Among 8 crystals of three elements, we are looking for one with a minimum direct gap of 2.215 eV, within 0.050 eV. We compute the minimum direct gap for one crystal after another, using PBEsol+D3 in GPAW. The geometry of each crystal comes from an earlier relaxation with LDA.

The table below gives the mean atomic mass of each candidate, which we know in advance.

```
candidate	structure	mean atomic mass (u)
Al2GaP3	P3m1	36
InAlN2	P3m1	42
Al4GaP5	Imm2	33
Al4GaSb5	Imm2	79
Al4GaAs5	Imm2	55
Al2GaN3	P6_3mc	28
CsTlCl3	Fm-3m	89
GaIn2P3	I-4m2	65
```

Earlier results give a useful rule for crystals of three elements: where the mean atomic mass is higher, the minimum direct gap is mostly smaller. We let this guide the choice.

The first candidate is InAlN2, which gives 1.025 eV. With the value below the target, Al2GaN3 is tried next for its lower mean atomic mass of 28 u. The result is 3.407 eV. From the last two results, a straight line says we need a mean atomic mass of roughly 35 u. Among the remaining crystals, Al2GaP3 is nearest with 36 u. Its result is 2.206 eV. This result is close enough to 2.215 eV, which makes it the crystal we were after.